## Search over pressure for a target mean nearest-neighbour distance of NbVS4 (Cmmm)

The aim was to find the pressure that brings the mean nearest-neighbour distance of NbVS4 (Cmmm) to 2.3043 Å, within 0.0020 Å. I calculated it with PBEsol in Quantum ESPRESSO 7.5. Calculations are possible at 0, 2, 4 and 8 GPa only, and at no other setting.

A first calculation at 0 GPa gives 2.3305 Å. So far the value is too high. Since pressure usually brings the atoms closer together, I moved to 4 GPa, which gives 2.3055 Å. With this result the search is finished, after two runs in total.